One candidate at a time, PBE runs in VASP look for a crystal among 15 crystals of space group R-3m with a mean nearest-neighbour distance of 2.91 Å, within 0.03 Å. Already known for all candidates is the mean atomic mass:

\begin{tabular}{lr}
\hline
candidate & mean atomic mass (u) \\
\hline
CaCdF4 & 38 \\
SiGe3 & 61 \\
TiW4 & 157 \\
TiVC2 & 31 \\
Mg6ZnSe7 & 55 \\
Ga3AlN4 & 37 \\
CdPbS2 & 96 \\
In2SbP & 96 \\
LuAgO2 & 79 \\
K4CdP2 & 47 \\
HfTaSi2 & 104 \\
AgAu4 & 179 \\
AlGa4In3N8 & 48 \\
Fe3Co2O5 & 37 \\
Mg3ZnO4 & 25 \\
\hline
\end{tabular}

Earlier results for crystals of space group R-3m show that a higher mean atomic mass mostly goes with a larger mean nearest-neighbour distance, which guides the choice.

First candidate: In2SbP, with a mean nearest-neighbour distance of 2.86 Å. The result is too low. Next comes HfTaSi2, whose mean atomic mass is higher (104 u). It gives 2.60 Å. Moving away from the target, HfTaSi2 shows that mean atomic mass is not the only factor. The search goes on. To go up, the next choice is TiW4, whose mean atomic mass of 157 u is higher. It gives 2.73 Å. Since the result falls short of the target, the next candidate is chosen with a higher mean atomic mass. This is AgAu4, with a mean atomic mass of 179 u, and its calculation yields 2.92 Å. This crystal fits the target, so the search stops here.